The aim is to find the share of O replaced by S at which the volume per atom of NaO (P-62m) equals 20.2 Å³ to within 0.3 Å³. Calculations were performed with PBEsol in Quantum ESPRESSO. Calculations are available only at 0, 16.7, 66.7, 83.3 and 100 %.

The search starts at 66.7 %, with a result of 19.1 Å³. Too low. With only one run, the direction is unknown, so 100 % was tried next. The result is 22.1 Å³. The last two results, connected by a straight line, meet the target at about 79 %. At 83.3 %, the closest available setting, the result is 20.8 Å³. The target of 20.2 Å³ lies between the results for the neighbouring settings 66.7 % and 83.3 %, but neither is within the tolerance. The closest is 83.3 %, with 20.8 Å³. Linear interpolation between the two results reaches the target at about 77 %.